Sequential PBEsol calculations in GPAW are used to identify, among 15 crystals that contain oxygen, a crystal with a band gap of 1.484 eV within 0.100 eV. Earlier calculations give the formation energy of each candidate:

```
candidate          structure  formation energy (eV/atom)
ScInSeO2                P2/m                       −1.73
Zr2HfTiO8              I-42m                       −3.42
BaCaRu2O6              I-42m                       −1.82
CaMoO4                I4_1/a                       −2.59
HfGe5N4O6                 Cm                       −1.16
SrCuSeO                 Cmcm                       −1.28
NbCrSe2O10                P4                       −1.25
Na3SbO4                 P2/c                       −1.70
SrCaO2                 P-6m2                       −2.78
FeCoO2                  P2/m                       −0.79
Zr3HfO8                 C2/m                       −3.49
BaSrHfTiO6             F-43m                       −3.29
AlBiO3      cubic perovskite                       −2.08
KCuH2O2                   Pm                       −0.92
Sc3TiAl2O9            P4/mmm                       −2.88
```

Candidates are ordered using a trend found earlier for crystals that contain oxygen, in which a higher formation energy mostly goes with a smaller band gap. The first calculation, for Zr2HfTiO8, yields 3.429 eV. This is above the target, so the next candidate has a higher formation energy: AlBiO3, with a formation energy of −2.08 eV/atom. It gives 1.524 eV. This crystal is therefore identified as the one sought, and no further candidates are examined.